The search covers 12 films with (11-20) faces, looking for a surface energy of 1.42 J/m² with a tolerance of 0.05 J/m². Each candidate is calculated separately with MACE-MPA-0+D3(BJ) in MACE. Earlier calculations provide the mean nearest-neighbour distance of all candidates, as summarized below.

```
candidate,crystal structure,film,mean nearest-neighbour distance (Å)
ZnO(11-20),wurtzite,4.9 Å,1.923
LaGaO3(11-20),R-3c,5.5 Å,2.010
ZnCdO2(11-20),R3m,3.4 Å,1.929
Ga3B2SbAs4(11-20),R3m,5.8 Å,2.239
Ga2In3As3P2(11-20),R3m,4.2 Å,2.445
InP(11-20),wurtzite,8.4 Å,2.525
CdHgTeSe(11-20),R3m,9.1 Å,2.686
ZnHgS2(11-20),R3m,7.9 Å,2.364
TiSiC2(11-20),P3m1,8.1 Å,1.856
GaInN2(11-20),R3m,6.8 Å,1.952
MgCdTe2(11-20),P3m1,7.0 Å,2.769
ZrZnO3(11-20),R3c,5.3 Å,1.972
```

Within films with (11-20) faces, those with a larger mean nearest-neighbour distance have mostly shown a lower surface energy in earlier results, and the selection follows this rule.

First, GaInN2(11-20) is calculated, giving a surface energy of 1.53 J/m². With the result above the target, the search moves to a larger mean nearest-neighbour distance and takes LaGaO3(11-20) (2.010 Å), which gives 1.23 J/m². Following a straight line through the two latest results, the target lies at a mean nearest-neighbour distance near 1.973 Å, so ZrZnO3(11-20) (1.972 Å), the nearest remaining candidate, is tried and gives 1.40 J/m². This is the crystal sought, and the search ends.